## A search among crystals of four elements for a given formation energy

Among 9 crystals of four elements, one with a formation energy of -0.1890 eV/atom, within 0.0300 eV/atom, is sought. Candidates are calculated one at a time with PBE+D3(BJ) in GPAW 26.7.0.

For each candidate the mean nearest-neighbour distance is known from earlier calculations and appears in the following table.

| candidate | structure | mean nearest-neighbour distance (Å) |
|---|---|---|
| Mo2TeSe2S | P3m1 | 2.52 |
| GaTlTeSe | R3m | 2.66 |
| Ti3VSe3S5 | P3m1 | 2.44 |
| ZrW3Se5S3 | P3m1 | 2.51 |
| Sb4TeSe3S2 | Pm | 2.77 |
| InSb3Te5Se | Pm | 2.95 |
| WMoSe3S | Cm | 2.47 |
| TiWMo2Te8 | Pm | 2.73 |
| ScAuSeS | P3m1 | 2.49 |

Earlier results for crystals of four elements show that those with a larger mean nearest-neighbour distance mostly have a higher formation energy. The choice of candidate follows this rule. For ZrW3Se5S3, the first candidate, the formation energy comes out as -0.8021 eV/atom. This result is too low, so a crystal with a larger mean nearest-neighbour distance is taken next: Sb4TeSe3S2, with a mean nearest-neighbour distance of 2.77 Å. It gives -0.2736 eV/atom. Since the result is too low, InSb3Te5Se is taken next, with its larger mean nearest-neighbour distance of 2.95 Å. It gives -0.1826 eV/atom. At -0.1826 eV/atom, InSb3Te5Se meets the target, after three runs in all.